Target: a band gap of 5.876 eV (tolerance 0.005 eV) for TiSi2O6 (C2), to be reached by adjusting the biaxial strain in the (001) plane. Method HSEsol, code unnamed. The structures used here come from an earlier relaxation with PBE. The available settings are -1.5, -0.75, 0, +0.75 and +1.5 %, and runs at any other setting are not possible.

The search begins at −0.75 %, which gives 5.940 eV.

The value is too high, and a single point gives no direction. A second run at +0.75 % gives 5.886 eV.

Not yet far enough. The search continues to +1.5 %, where the result is 5.859 eV.

No setting meets the tolerance. +0.75 % and +1.5 % are neighbours and bracket the target of 5.876 eV, but neither result is close enough. The closest is +0.75 %, with 5.886 eV. Linear interpolation between the two reaches 5.876 eV at about +1.03 %.

All runs from the text above, in order of execution, are collected in the table below.

```
strain (%),band gap (eV)
-0.75,5.940
0.75,5.886
1.5,5.859
```